### Lattice parameter c of GaCdCuO3 (P3m1) as a function of pressure

Target: a lattice parameter c of 8.0733 Å for GaCdCuO3 (P3m1), within 0.0100 Å. Variable: pressure. Method: r2SCAN in VASP 6.6.1. Runs can be made only at 0, 4, 8 and 12 GPa. Settings in between cannot be run.

First run: 0 GPa, giving 8.2208 Å. Because pressure usually shortens the lattice parameters and the current value is too high, the next setting to try is 8 GPa. This yields 8.0743 Å. The target was 8.0733 Å. This result is within the tolerance, so the search ends.